The task was to find the biaxial strain in the (100) plane at which the volume per atom of RbLaTiO4 (I4mm) reached 16.54 Å³, within 0.03 Å³. This was answered with calculations using CHGNet 0.3.0 in the chgnet package. Calculations were possible only at -2.4, -1.6, -0.8 and 0 %, so the search was restricted to these settings.

At 0 %, the first calculation gave 17.16 Å³. The value at that point was too high. Since stretching a crystal usually gives it more volume, the next run used -1.6 %, which gave 16.74 Å³. Drawing a straight line through the last two results gave about -2.36 % for the target. The run at -2.4 %, the nearest possible setting, gave 16.55 Å³. The value fell within the tolerance around the target of 16.54 Å³, which ended the search.